The volume per atom of Ti4In2CO (P-3m1) as a function of biaxial strain in the (0001) plane

The question is at which biaxial strain in the (0001) plane the volume per atom of Ti4In2CO (P-3m1) reaches 14.707 Å³, within 0.020 Å³. Calculations with MACE-MPA-0 in MACE 0.3.16 answer it. Calculations are available only at -1.5, -1, -0.5 and 0 %, so the answer must be chosen from these settings.

The search begins at 0 % with a value of 14.925 Å³. Because stretching a crystal usually gives it more volume, a value that is too high calls for a move to -1 %. That setting gives 14.739 Å³.

Moving on in the same direction to -1.5 % gives 14.649 Å³, since the previous step had not gone far enough. With 14.707 Å³ lying between the results for the adjacent settings -1.5 % and -1 %, and neither result within the tolerance, no setting qualifies. The result for -1 %, 14.739 Å³, is the closest. Linear interpolation suggests about -1.18 % as the setting that would reach the target.